Which share of Ge replaced by C gives Si2Ge2Sn (Cm) the volume per atom we want

What share of Ge replaced by C puts the volume per atom of Si2Ge2Sn (Cm) at 19.2 Å³? Within 0.6 Å³ is good enough. We try settings one by one with LDA in SIESTA. The choices are 0, 25, 50, 75 and 100 %. Those are the only settings we can run.

The first run is at 75 %, and it gives 15.9 Å³.

We're below the target. Which way to move? One run can't say. So we try 25 %, and get 20.8 Å³.

Draw a straight line through the last two runs. It hits the target at about 41 %. The nearest setting we can use is 50 %. There we get 18.0 Å³.

We cannot meet the target of 19.2 Å³ with any setting. The two neighbours 25 % and 50 % bracket it. Each one misses. The closer one is 50 %, at 18.0 Å³. Straight-line interpolation gives about 39 %.